**Work function of films that contain germanium: search for a target value**

Which of 10 films that contain germanium has a work function of 4.576 eV, within 0.050 eV? The work function is calculated with PBEsol in GPAW 26.7.0, one candidate at a time.

Earlier calculations give the mean nearest-neighbour distance for every candidate, as listed below.

| candidate | crystal structure | film | mean nearest-neighbour distance (Å) |
|---|---|---|---|
| TaGe2(0001) | – | 9 Å, Ta at the surface | 2.61 |
| Pt4Si2GePb(001) | – | 7 Å, Pb at the surface | 2.44 |
| WSiGe(100) | C2/m | 12.0 Å | 2.61 |
| Zr2TaGe2(100) | P4/mbm | 10.4 Å | 2.66 |
| TiSiGe(001) | P2/c | 6.3 Å | 2.46 |
| BaPtGe(001) | P2_13 | 13.5 Å | 2.65 |
| Co3Ge2(11-20) | P-6m2 | 3.9 Å | 2.39 |
| TaMnGe4(100) | C2/m | 12.4 Å | 2.60 |
| Ta3Si2Ge4(001) | C222 | 20.0 Å | 2.61 |
| NaAlGe(100) | P4/nmm | 10.4 Å | 2.75 |

For films that contain germanium, earlier results link the mean nearest-neighbour distance to the work function: where the mean nearest-neighbour distance is larger, the work function is mostly smaller. The choice of candidates follows this.

First, TiSiGe(001) is calculated: 4.663 eV.

This is too high, so a crystal with a larger mean nearest-neighbour distance is next: TaMnGe4(100), at 2.60 Å. It gives 4.587 eV.

This crystal satisfies the target, and no further candidates are needed.